This brief records a search among 13 crystals with the cubic perovskite structure for a volume per atom of 25.6 Å³ (tolerance 0.9 Å³). Each candidate is calculated in turn with VASP 6.6.1 at the PBE level.

Known values of mean atomic mass for the candidates are listed in the following table.

```
candidate,mean atomic mass (u)
CaLiF3,20.8
CsRuSi3,63.6
TaPtS3,94.4
BaCaSe3,82.9
TmNbTe3,128.9
KNbO3,36.0
PdRuS3,60.7
TiSiTe3,91.8
ScSnSe3,80.1
TiInSe3,79.9
TlRuS3,80.3
CoCuBr3,72.4
RbVSe3,74.7
```

For crystals with the cubic perovskite structure, previous results indicate that the volume per atom is mostly larger where the mean atomic mass is higher. The choice of candidates is guided accordingly. The search starts with ScSnSe3, and the result is 27.6 Å³. The value lies above the target. Moving to a lower mean atomic mass, the next choice is CoCuBr3 (mean atomic mass: 72.4 u), with the result 25.4 Å³. Since the value is sufficiently close to the target of 25.6 Å³, this is the crystal that was being looked for. The search required two runs.